At which strain along [0001] under uniaxial stress does the minimum direct gap of BN (P6_3/mmc) reach 3.36 eV, within 0.01 eV? This is answered by calculations with LDA in GPAW 26.7.0. Lattice and atomic positions were taken from an earlier relaxation carried out with rev-vdW-DF2. Calculations are available only at the following settings: -1.5, -0.75, 0, +0.75 and +1.5 %.

At +1.5 %, the starting point, the calculation gives 3.48 eV.

The value obtained at the extreme setting used first is too high. This leaves only the settings on one side to be examined, beginning with +0.75 %, for which the calculation gives 3.44 eV.

A linear estimate from the last two points puts the target near -0.75 %, so the run is made at -0.75 %, the closest setting available, and gives 3.36 eV.

This value satisfies the tolerance, so the protocol stops at this point.

To close the protocol, the runs are listed below in the same order in which they were made.

| strain (%) | minimum direct gap (eV) |
|---|---|
| 1.5 | 3.48 |
| 0.75 | 3.44 |
| -0.75 | 3.36 |